We want the minimum direct gap of YBiSeO2 (Cmcm) at 2.16 eV, within 0.01 eV. Calculations with r2SCAN in the unnamed plane-wave code tell us which biaxial strain in the (100) plane achieves this. We treat the settings as a discrete list: -1.2, 0, +1.2 and +2.4 %. A run at any value outside this list is not possible.

We begin at 0 %, which gives 2.40 eV.

The result is above the target. To find the direction, we run at +2.4 % as well, and obtain 2.16 eV. This result meets the target within the tolerance, and the search ends.